Control of volume per atom in Al3Ga5As8 (Cm) by pressure

At which pressure does the volume per atom of Al3Ga5As8 (Cm) come to 21.88 Å³, within 0.10 Å³? Calculations with PBEsol, performed in GPAW, are used to answer this. Only the following settings can be evaluated: 0, 2, 4 and 8 GPa.

At 8 GPa, the initial run gives 20.99 Å³. The value so far is too low. Since pressure lowers the volume per atom, the next run uses 2 GPa, which gives 22.40 Å³. From a straight line through the previous two points, the target should be reached at roughly 4.2 GPa. The next run, at 4 GPa, gives 21.87 Å³. This satisfies the tolerance, and the search is concluded.